The strain along the line at right angles to a shortest lattice vector under uniaxial stress is varied for WMoS4 (single layer). The aim is a band gap of 1.684 eV, with a tolerance of 0.010 eV. GPAW 26.7.0 computes each run with LDA. The structures used here come from a relaxation with PBE. Only the following settings can be computed: -1.5, -0.75, 0, +0.75 and +1.5 %.

A run at +1.5 % comes first. It returns 1.491 eV. An extreme setting was tried first. The value there is too low. Only one direction is left open. Setting +0.75 % is run next. It yields 1.560 eV. A linear estimate puts the target at about -0.60 %. The closest setting we can use is -0.75 %. This yields 1.690 eV. This is close enough. The search is complete after three runs.